**Finding the biaxial strain in the (111) plane that sets the bulk modulus of ZrPtGe (half-Heusler)**

The question is at which biaxial strain in the (111) plane the bulk modulus of ZrPtGe (half-Heusler) reaches 151.3 GPa, within 2.0 GPa. Calculations with PBEsol in Quantum ESPRESSO answer it. Runs are available only at -2, -1, 0, +1 and +2 %.

The search starts at -2 %. The result is 177.0 GPa.

The starting setting was the most extreme one available. Its value exceeded the target. Settings on the far side do not exist, so the search moved the other way. With 0 %, the value is 159.8 GPa.

The last two runs, joined by a straight line, point to about +1.0 %. The next run is at +1 %, the nearest setting. It gives 151.1 GPa.

The target of 151.3 GPa is reached within the tolerance. The search ends here after three runs.